Search among selenium-doped crystals for a given change in volume per atom

Task: among 10 selenium-doped crystals, find one with a change in volume per atom of 2.883 % (tolerance 0.200 %). Method: r2SCAN+D3(BJ)-ATM, in the unnamed plane-wave code, one candidate per run.

Distance to the site's neighbours of the candidates, from earlier calculations:

| candidate | crystal structure | defect | mean distance to neighbours (Å) |
|---|---|---|---|
| Bi3Te2S | P-3m1 | Se-doped, cell of 48 atoms | 2.889 |
| ZnCdHgS3 | Cm | Se-doped, cell of 36 atoms | 2.615 |
| LaBiTe2O | P4/nmm | Se-doped, cell of 30 atoms | 2.647 |
| NbAlO4 | C2/m | Se-doped, cell of 48 atoms | 2.279 |
| Ca2Ta2O7 | Fd-3m | Se-doped, cell of 44 atoms | 2.420 |
| SrTiO3 | I4/mcm | Se-doped, cell of 40 atoms | 2.335 |
| Pt3Te4 | R-3m | Se-doped, cell of 28 atoms | 2.585 |
| KNbO3 | P4mm | Se-doped, cell of 40 atoms | 2.414 |
| ZnCu2SiS4 | Pmn2_1 | Se-doped, cell of 32 atoms | 2.373 |
| Cu2AgPS4 | Pmn2_1 | Se-doped, cell of 32 atoms | 2.408 |

Among selenium-doped crystals, a larger distance to the site's neighbours has mostly gone with a smaller change in volume per atom in earlier results. The choice of candidate follows this trend.

1. First candidate: Se-doped Pt3Te4, with a change in volume per atom of −0.839 %.
2. Too low. Next candidate, smaller in distance to the site's neighbours: Se-doped NbAlO4 (2.279 Å), with 3.015 %.

This crystal is the one sought, and the search ends.